Searching antimony-doped crystals for a target maximum gap near the Fermi level

This search asks which of 11 antimony-doped crystals has a maximum gap near the Fermi level of 0.496 eV, within 0.090 eV. We calculate the maximum gap near the Fermi level with r2SCAN+D3(BJ)-ATM in the unnamed code, one candidate at a time.

The table below shows the distance to the site's neighbours of each candidate, as found in earlier calculations.

```
candidate  crystal structure                                                              defect  mean distance to neighbours (Å)
ZrGeTe4               Cmc2_1                                          Sb-doped, cell of 36 atoms                           2.9199
Zr3Se4S2                  R3                                          Sb-doped, cell of 36 atoms                           2.8985
SiC                   P6_3mc                                          Sb-doped, cell of 32 atoms                           2.0562
SiO2                P4_2/mnm                                          Sb-doped, cell of 24 atoms                           2.0267
ZnCdTe2                  R3m                                          Sb-doped, cell of 28 atoms                           2.9826
ZrO2                  P2_1/c                                          Sb-doped, cell of 48 atoms                           2.2041
AlAgSeS                  R3m  Sb-doped, +3% biaxial strain in the (0001) plane, cell of 28 atoms                           2.6913
Ba2ZrSnO6              Fm-3m                                          Sb-doped, cell of 40 atoms                           2.1080
In2Si2O7               Fd-3m                                          Sb-doped, cell of 44 atoms                           1.9601
Cu2AgPS4              Pmn2_1                                          Sb-doped, cell of 32 atoms                           2.5436
SrCu2SiS4              I-42m                                          Sb-doped, cell of 32 atoms                           2.4768
```

Among antimony-doped crystals, a larger distance to the site's neighbours mostly goes with a smaller maximum gap near the Fermi level, according to earlier results. The search uses this to pick candidates.

1. The search begins with Sb-doped In2Si2O7, which gives 2.301 eV.
2. Too high, so we choose Sb-doped Cu2AgPS4, whose distance to the site's neighbours is larger at 2.5436 Å. Its result is 0.781 eV.
3. A linear estimate from the last two results places the target near a distance to the site's neighbours of 2.6530 Å. The closest remaining candidate is Sb-doped AlAgSeS, at 2.6913 Å, which yields 0.309 eV.

After three runs, the search stops with no crystal found. The results and the search rule place the distance to the site's neighbours of the wanted crystal between 2.5436 Å and 2.6913 Å. No untried candidate lies in this interval. The nearest value comes from Sb-doped AlAgSeS, with 0.309 eV.